The biaxial strain in the (001) plane at which HfTi7Si8 (Pm) attains a given density

The task is to find the biaxial strain in the (001) plane that brings the density of HfTi7Si8 (Pm) to 5.24 g/cm³, within 0.01 g/cm³, with PBEsol calculations in GPAW 26.7.0. Calculations are available only at -4.5, -3, -1.5 and 0 %.

The first run, at 0 %, gives 5.16 g/cm³. The value so far is too low. Since stretching a crystal usually lowers its density, the next setting is -3 %, which gives 5.32 g/cm³.

A straight line through the last two runs reaches the target at about -1.5 %. The nearest available setting, -1.5 %, gives 5.24 g/cm³. The result meets the target of 5.24 g/cm³ within the tolerance, so the search stops here.